Screening crystals of space group Pnma for a target minimum direct gap

Among 9 crystals of space group Pnma, the aim is a minimum direct gap of 2.030 eV within 0.200 eV. Candidates are calculated one after another with HSE06@PBE in GPAW. All calculations use structures relaxed beforehand with PBEsol.

Already available for all candidates is the mean atomic mass, listed here.

| candidate | mean atomic mass (u) |
|---|---|
| AlHSe2 | 46.48 |
| BaZrS3 | 64.95 |
| Al2O3 | 20.39 |
| Ca2Si | 36.08 |
| LiNbO3 | 29.57 |
| AlHS2 | 23.03 |
| AlHO2 | 15.00 |
| BiSbTe3 | 142.71 |
| K2S | 36.75 |

Since earlier results for crystals of space group Pnma show a smaller minimum direct gap mostly where the mean atomic mass is higher, the candidates are chosen with this in mind. A first calculation, for Al2O3, yields a minimum direct gap of 5.479 eV. The next candidate, AlHSe2, has a higher mean atomic mass (46.48 u), as the last result was too high. It gives 3.033 eV. According to a straight line through the last two results, the target corresponds to a mean atomic mass near 57.18 u. BaZrS3, whose mean atomic mass of 64.95 u is closest among those left, yields 2.035 eV. That is close enough to 2.030 eV, so the search stops after three runs.